The aim is to find the thickness of a film with (10-10) faces at which CdS (wurtzite) has a band gap of 1.66 eV to within 0.03 eV. Each run is a PBE calculation in VASP. The calculations start from structures that had already been relaxed with PBEsol. Only 3.6, 7.2, 10.7 and 14.3 Å can be used as settings for the runs.

Starting from 14.3 Å gives 1.43 eV.

Too low a value from the first run, made at the outermost setting, leaves one side to search. Running 7.2 Å next yields 1.66 eV.

This meets the target within the tolerance, which ends the search.